We want the biaxial strain in the (0001) plane at which the volume per atom of Zr2Hf2CN3 (R-3m) comes to 11.939 Å³, give or take 0.030 Å³. Calculations with PET-OMat-S in UPET should tell us. For this study, runs are limited to -1.5, 0, +1.5 and +3 %, with nothing in between.

Starting point: 0 %, which gives 12.151 Å³. So far the result is too high. We know that stretching a crystal usually gives it more volume, so that points to -1.5 % as the next setting. It gives 11.923 Å³. Close enough to the target of 11.939 Å³, so we are done after two runs.